Locating a target in-plane stress for GaAlN2 (P3m1) by scanning the biaxial strain in the (0001) plane

Using VASP at the r2SCAN level, we search for the biaxial strain in the (0001) plane that brings the in-plane stress of GaAlN2 (P3m1) to -7.77 GPa within 0.80 GPa. Within this study, simulations are restricted to -1.6, -0.8, +0.8 and +1.6 %.

A first calculation at +1.6 % returns 7.14 GPa. The value so far is too high. Since more stretching needs more tensile stress, the next run uses +0.8 % and gives 3.69 GPa. Next comes -1.6 %, the setting closest to the linear estimate of about -1.86 %. It gives -7.91 GPa. This lies within the tolerance of the target, so the search ends after three runs.